## Finding the wanted band gap among crystals of space group P2_1/c

I search 16 crystals of space group P2_1/c for a band gap of 5.103 eV, within 0.200 eV. Each candidate gets its own GLLB-SC calculation in GPAW. The structures come from an earlier relaxation with r2SCAN, not with the method used here. The mean atomic mass is known for all candidates, as listed below.

```
candidate  mean atomic mass (u)
LiBO2                        12
SnSiO4                       35
BaPbS2                      102
ZrO2                         41
Ca2ZrSnS6                    48
TaNO                         70
KAuCl4                       63
HfO2                         70
HgP4                         65
BaSnS2                       80
CaMgTe4                      96
Ba2Sb2O5                     66
HfSnO4                       60
ScOF                         27
NbSbO4                       46
NaCO2                        17
```

Earlier results for crystals of space group P2_1/c show that those with a higher mean atomic mass mostly have a smaller band gap, and I use that to guide the choice.

My first calculation is for NaCO2 and gives 5.676 eV. Too high, so I move to a higher mean atomic mass. ScOF has 27 u and comes out at 7.716 eV. ScOF goes the wrong way, contrary to the rule of thumb. The mean atomic mass alone does not decide the result. Since the result lies above the target, I pick HfSnO4, whose mean atomic mass is higher at 60 u. It gives 5.130 eV. This lies within the tolerance, so the search ends with this crystal after three runs.